Among 12 films that contain antimony, we look for one with a surface energy within 0.020 J/m² of 0.443 J/m². Calculations with PBE in VASP 6.6.1 are run for one candidate at a time.

We begin from earlier calculations, which give the following mean nearest-neighbour distance for the candidates.

| candidate | crystal structure | film | mean nearest-neighbour distance (Å) |
|---|---|---|---|
| Ga2InSb2P(11-20) | P3m1 | 8.7 Å | 2.56 |
| CoSb2(001) | P2_1/c | 11.7 Å | 2.50 |
| Li3Sb(110) | Fm-3m | 4.6 Å | 2.65 |
| SrZn2Sb2(11-20) | P-3m1 | 6.8 Å | 2.81 |
| Zr2Rh2BiSb(11-20) | R3m | 4.5 Å | 2.57 |
| ZnSnSb2(110) | I-42d | 4.5 Å | 2.70 |
| InAlSb2(010) | Cm | 5.7 Å | 2.91 |
| Al3SbAs2(100) | I-4m2 | 8.3 Å | 2.50 |
| BaCuSbF(100) | P4/nmm | 9.0 Å | 2.60 |
| BiSb3Te4S2(010) | Cm | 8.3 Å | 2.67 |
| SnSb(100) | I-4m2 | 15.1 Å | 3.08 |
| Ga3SbP2(010) | Imm2 | 18.2 Å | 2.43 |

The choice is guided by earlier results for films that contain antimony, in which a larger mean nearest-neighbour distance mostly comes with a lower surface energy.

For the first candidate, Zr2Rh2BiSb(11-20), the calculation gives 1.330 J/m². This is too high, so the next candidate should have a larger mean nearest-neighbour distance: SnSb(100), with 3.08 Å. It gives 0.282 J/m². The value falls short of the target, which points to a crystal with a smaller mean nearest-neighbour distance. InAlSb2(010) has 2.91 Å, and its calculation gives 0.131 J/m². This runs against the rule of thumb: InAlSb2(010) takes us further from the target. Other factors besides the mean nearest-neighbour distance play a part, so the search goes on. Since the value is too low, we choose BiSb3Te4S2(010), whose mean nearest-neighbour distance is smaller, at 2.67 Å. Its result is 0.177 J/m². Too low. A smaller mean nearest-neighbour distance should help, so the next candidate is BaCuSbF(100), with a mean nearest-neighbour distance of 2.60 Å. It gives 0.452 J/m². No further crystals need to be checked, since this one is within the tolerance of the target.